# WS2 (P6_3/mmc): the biaxial strain in the (0001) plane that gives a wanted mean nearest-neighbour distance

Question: which biaxial strain in the (0001) plane gives WS2 (P6_3/mmc) a mean nearest-neighbour distance of 2.423 Å, to within 0.002 Å? Runs with tblite 0.8.0 at the GFN1-xTB level settle it. We can run at -3, -1.5, 0, +1.5 and +3 % and at no other setting.

Starting at 0 %, we obtain 2.417 Å. The current value is too low. Stretching a crystal usually moves its atoms apart, so +3 % is the next choice, and it gives 2.438 Å. From a straight line through the last two runs, the estimate is +0.9 %. The run at +1.5 %, nearest to it, gives 2.427 Å. Neither 0 % nor +1.5 %, which are neighbours among the available settings, gives a result within tolerance, although 2.423 Å lies between the two. The nearest result is 2.427 Å, from +1.5 %. Interpolating linearly gives about +0.9 %.